Crystals of space group P4/mmm that contain nickel screened for a target maximum zone-centre phonon frequency without LO shift

We search 8 crystals of space group P4/mmm that contain nickel for a maximum zone-centre phonon frequency without LO shift of 272 cm⁻¹, within 3 cm⁻¹. Each candidate needs its own calculation. These use SevenNet-l3i5 in SevenNet 0.13.0. The mean nearest-neighbour distance of each candidate was calculated earlier. The next table gives these values.

| candidate | mean nearest-neighbour distance (Å) |
|---|---|
| Ni5Pd2Pt | 2.583 |
| AlNi5As | 2.410 |
| NiRu | 2.591 |
| Ni3PtSi8 | 2.363 |
| ZnNiCu2 | 2.535 |
| Ni9PdPt2 | 2.577 |
| FeCoNi6 | 2.481 |
| NiMo | 2.607 |

We know something about crystals of space group P4/mmm that contain nickel from earlier results. When their mean nearest-neighbour distance rises, their maximum zone-centre phonon frequency without LO shift mostly falls. So a candidate with a larger mean nearest-neighbour distance likely has a lower maximum zone-centre phonon frequency without LO shift.

The first candidate is NiRu. Its maximum zone-centre phonon frequency without LO shift comes out as 233 cm⁻¹.

Too low. We move to a smaller mean nearest-neighbour distance and choose ZnNiCu2 (2.535 Å). The result is 268 cm⁻¹.

The result is below the target. The next candidate should have a smaller mean nearest-neighbour distance. We take FeCoNi6, whose mean nearest-neighbour distance is 2.481 Å. It gives 289 cm⁻¹.

The search ends here without a match. Based on the results so far and the rule that guided the search, the wanted crystal should have a mean nearest-neighbour distance between 2.481 Å and 2.535 Å. None of the untried candidates has a mean nearest-neighbour distance in that range. The closest result was that of ZnNiCu2, with 268 cm⁻¹. The search took three runs in total.